## Biaxial strain in the (001) plane and the volume per atom of Mg3ZnS4 (Pm-3m)

At which biaxial strain in the (001) plane does the volume per atom of Mg3ZnS4 (Pm-3m) reach 17.542 Å³, within 0.030 Å³? Calculations with PBE in SIESTA answer this. The available settings are -2.25, -1.5, -0.75 and 0 %. No others can be used.

The first run, at 0 %, gives 17.931 Å³. The current result is too high. Because stretching a crystal usually gives it more volume, the search turned to -0.75 %, which gave 17.739 Å³. The last two runs define a straight line. It meets the target near -1.52 %. The nearest setting we can use is -1.5 %, which gives 17.544 Å³. The result lies within the tolerance. No further runs are needed.